Tuning the change in volume per atom of HfSe2 (CdI2 type) by pressure

Task: find the pressure at which the change in volume per atom of HfSe2 (CdI2 type) reaches -8.14 %, within 0.30 %. Calculations with PBE+D3(BJ) in GPAW 26.7.0 answer this. Runs are possible only at 1, 2, 3 and 4 GPa.

Starting at 2 GPa yields -4.81 %. That is too high. One run cannot show which way to go, so a second one follows at 1 GPa. It gives -2.61 %. The step made things worse. So the next run goes the opposite way, to 3 GPa, and returns -6.60 %. From the last two runs, a linear estimate gives roughly 3.8 GPa. 4 GPa is the nearest setting on offer, and it yields -8.16 %. Close enough to -8.14 %. The search stops after four runs.

Listed here in chronological order are all the runs just described.

| pressure (GPa) | change in volume (%) |
|---|---|
| 2 | -4.81 |
| 1 | -2.61 |
| 3 | -6.60 |
| 4 | -8.16 |